Among 12 crystals of space group P-6m2 that contain ruthenium, a crystal is sought whose Fermi velocity equals 2.50 ×10⁵ m/s, within 0.10 ×10⁵ m/s. Each candidate is calculated in turn with PBEsol in Quantum ESPRESSO 7.5. For each candidate, the volume per atom is known from earlier calculations and is given here.

| candidate | volume per atom (Å³) |
|---|---|
| NiPtRu2 | 13.14 |
| NiIrRu2 | 12.92 |
| RhRu3 | 13.37 |
| Cu3Ru | 12.04 |
| CoNiRu2 | 11.95 |
| NiRu2Mo | 13.23 |
| IrRu3 | 13.49 |
| CuRu3 | 13.02 |
| CoNi2Ru | 11.34 |
| Al3Ru | 15.08 |
| NbRuCN | 11.82 |
| PtRu3 | 13.74 |

For crystals of space group P-6m2 that contain ruthenium, earlier results indicate that the Fermi velocity is mostly higher where the volume per atom is larger. This trend guides the choice. For the first candidate, IrRu3, the Fermi velocity comes out as 6.19 ×10⁵ m/s. Too high a result leads to CoNi2Ru, a candidate with a smaller volume per atom (11.34 Å³). The calculation gives 2.54 ×10⁵ m/s. The result matches the target of 2.50 ×10⁵ m/s within the tolerance, so this is the crystal that was looked for.